Suppose we want the volume per atom of NbInO4 (Cmmm) to be 12.93 Å³, within 0.03 Å³. At which biaxial strain in the (010) plane does this happen? We find out through calculations with PET-OMat-S, run in UPET. Only 0, +1.2, +2.4 and +3.6 % are available as settings for the runs, and any answer must be chosen from among them.

To get started, we calculate at +1.2 % and obtain 13.15 Å³. Since the result so far is too high and since stretching a crystal usually gives it more volume, the sensible next step is 0 %. Running it gives 12.93 Å³. The result lies within the tolerance, which means the search is finished. Reaching 12.93 Å³ took two runs.